Finding the biaxial strain in the (11-20) plane at which HfW2MoN4 (P-3m1) reaches a wanted density

This search targets a density of 13.661 g/cm³ (within 0.030 g/cm³) for HfW2MoN4 (P-3m1), varying the biaxial strain in the (11-20) plane. All runs use r2SCAN in VASP 6.6.1. Runs can be performed at -1.2, 0, +1.2 and +2.4 %, but not at any intermediate setting.

Our first run is at +2.4 % and gives 13.448 g/cm³.

So far the value is too low. We know that stretching a crystal usually lowers its density, so the search continues with +1.2 % and obtains 13.661 g/cm³.

That result meets the target of 13.661 g/cm³ within the tolerance, and we stop after two runs.